You wanted to know what biaxial strain in the (001) plane brings the density of Ni4Hg3Sn3 (P2/m) to 10.72 g/cm³, give or take 0.01 g/cm³. I ran PBE calculations in VASP 6.6.1 to find out. I should mention that I'm limited to -1.5, -0.75, 0, +0.75 and +1.5 %, and runs at any other setting aren't possible.

The first run, at +1.5 %, gave 10.58 g/cm³. Because stretching a crystal usually lowers its density, a value that is too low tells you which side of the range to search. I therefore went to +0.75 % and got 10.65 g/cm³. A straight line through the last two runs reaches the target at about 0.00 %. The nearest available setting is 0 %, which gave 10.72 g/cm³. That falls within the tolerance, so no further runs were needed.